Our goal here: a density of 10.900 g/cm³ for HfTa2Nb2C5 (Imm2), within 0.020 g/cm³, by choosing the right biaxial strain in the (001) plane. All runs are done with PBE in VASP 6.6.1. Runs can only be done at the following settings: 0, +1, +2 and +3 %.

The first run, at 0 %, gives 11.383 g/cm³. It helps to remember that stretching a crystal usually lowers its density. Our value is too high, so +2 % is the next setting on the right side, and it gives 11.063 g/cm³. The linear estimate from the last two runs is about +3.0 %. At +3 %, the nearest available setting, we get 10.910 g/cm³. This is within the tolerance of the target, so the search stops here.